**Finding the biaxial strain in the (110) plane that gives CoN (zinc blende) a target in-plane stress**

The aim of this search is to find the biaxial strain in the (110) plane at which the in-plane stress of CoN (zinc blende) reaches -5.1 GPa, within 0.5 GPa. Each run is an r2SCAN calculation in VASP 6.6.1. Only the settings -2, -1, +1 and +2 % can be computed.

A first run is made at +1 %. It gives 2.8 GPa. So far the value is too high. It is known that more stretching needs more tensile stress, and this points to -1 % as the next setting. The run there returns -2.6 GPa. A linear estimate from the last two results places the target near -1.9 %. The next run is therefore at -2 %, the closest setting available, and it gives -5.1 GPa. This value matches -5.1 GPa within the tolerance, which ends the search.